**Which of the sheets that contain mercury meets the ionisation energy requirement**

The goal is an ionisation energy of 6.82 eV, within 0.09 eV, and the candidates are 13 sheets that contain mercury. Calculations with PBE in VASP are done for one candidate at a time.

The table below lists the band gap of every candidate, taken from earlier calculations.

| candidate | band gap (eV) |
|---|---|
| Hg2MoO4 | 2.25 |
| Hg2WO4 | 2.52 |
| Hg2Br3Cl | 2.96 |
| ZnHgI4 | 1.98 |
| MgHgCl4 | 2.59 |
| CdHgI4 | 1.38 |
| HgI2 | 1.42 |
| CaHgH4O4 | 1.84 |
| MgCdHg2Br8 | 2.11 |
| CdHgCl4 | 2.67 |
| Hg2SnBr6 | 1.58 |
| ZnHgBr4 | 2.09 |
| Au2HgSiS4 | 0.96 |

Among sheets that contain mercury, a larger band gap has mostly gone together with a higher ionisation energy in earlier results, and the search uses this to choose the next candidate. A first calculation for CaHgH4O4 gives an ionisation energy of 4.36 eV. Since the value is too low, the next choice is Hg2Br3Cl, with a larger band gap of 2.96 eV. The result is 7.30 eV. A straight line through the last two results puts the target at a band gap of about 2.78 eV. Of the candidates left, CdHgCl4 comes nearest, at 2.67 eV, and it gives 7.72 eV. Against expectation, CdHgCl4 lies further from the target. The band gap alone does not decide the outcome, so the search goes on. Since the value is too high, the next choice is MgCdHg2Br8, with a smaller band gap of 2.11 eV. The result is 7.04 eV. A linear estimate puts the target at a band gap of about 1.93 eV. Of the remaining crystals, ZnHgI4 comes closest with 1.98 eV, and its calculation gives 6.29 eV. A linear estimate from the last two results places the target near a band gap of 2.07 eV. The closest remaining candidate is ZnHgBr4 (2.09 eV), which gives 6.81 eV. This crystal meets the requirement, and the search ends here.